### Tuning the density of states near the Fermi level of Fe2PCl (P4mm) by strain along [110] under uniaxial stress

At which strain along [110] under uniaxial stress does the density of states near the Fermi level of Fe2PCl (P4mm) reach 0.79 states/eV per atom, within 0.01 states/eV per atom? Calculations with LDA in GPAW answer this. All calculations use crystal structures relaxed previously with rev-vdW-DF2. The available settings are limited to -2, -1, 0, +1 and +2 %.

The run at 0 % comes first and gives 0.73 states/eV per atom.

The value is below the target. To find the direction, a second run is made at +2 %, giving 0.79 states/eV per atom. The value is close enough to the target, so no further run is needed. The search took two runs.